### Strain along [001] under uniaxial stress as a control parameter for the isotopically pure lattice thermal conductivity at 300 K of Na2Se (antifluorite)

This protocol describes a search for the strain along [001] under uniaxial stress at which the isotopically pure lattice thermal conductivity at 300 K of Na2Se (antifluorite) equals 3.7 W/(m K) within 0.1 W/(m K). All runs use PBEsol in GPAW. No settings other than -3, -1.5, 0, +1.5 and +3 % can be used for a run.

Run 1 is made at 0 %. Result: 4.3 W/(m K). This is too high, and one point alone does not tell us which way to move. The second run, at −1.5 %, gives 4.5 W/(m K).

From a linear estimate through the two most recent runs, the target should lie at about +4.5 %. The next run is at +3 %, the nearest available setting, and gives 3.8 W/(m K). The target is reached within the tolerance after three runs, and the search is complete.

All of the runs discussed so far are gathered below, in the order in which they were made.

\begin{tabular}{lr}
\hline
strain (\%) & lattice thermal conductivity at 300 K, single isotopes (W/(m K)) \\
\hline
0 & 4.3 \\
-1.5 & 4.5 \\
3 & 3.8 \\
\hline
\end{tabular}